## Tuning the lattice parameter c of BaCaZr2O6 (P4/mmm) by pressure

To establish the pressure at which the lattice parameter c of BaCaZr2O6 (P4/mmm) equaled 8.207 Å to within 0.008 Å, a series of PBEsol calculations was run in VASP 6.6.1. Only the settings 0, 2.5, 5 and 10 GPa were available for the calculations.

The starting point was 0 GPa, with a result of 8.286 Å. The result was too high, so the next setting was taken on the side indicated by the relation that pressure usually shortens the lattice parameters. 5 GPa was then calculated, giving 8.206 Å. At 5 GPa, the 8.206 Å obtained met the target. The search required two runs.